## Which of the crystals with the rock-salt structure has the wanted density

Target density: 4.880 g/cm³, within 0.200 g/cm³. Candidates: 10 crystals with the rock-salt structure. Calculated one by one, HF, VASP. Mean atomic mass is already known for every candidate. Listed below.

```
candidate  mean atomic mass (u)
InPd                      110.6
InTe                      121.2
MgO                        20.2
KBr                        59.5
CdS                        72.2
SrO                        51.8
CaO                        28.0
CdO                        64.2
KCl                        37.3
NaCl                       29.2
```

We pick using a trend seen before in crystals with the rock-salt structure. Those with a higher mean atomic mass mostly have a higher density. The trend is not assumed beyond crystals with the rock-salt structure. Started with NaCl. Got 2.019 g/cm³. This is below the target, so a crystal with a higher mean atomic mass is next: CdS, with 72.2 u. It gives 5.450 g/cm³. From the last two results, a straight line points to a mean atomic mass of about 65.1 u. Ran CdO (64.2 u): 7.974 g/cm³. Wrong direction with CdO, despite its mean atomic mass. Keep searching. Over target, so lower mean atomic mass next. Candidate KCl, mean atomic mass 37.3 u. Result: 1.769 g/cm³. Linear estimate for mean atomic mass: 50.8 u. SrO is closest among those left, with 51.8 u. Value 4.839 g/cm³. This is the one. We stop here.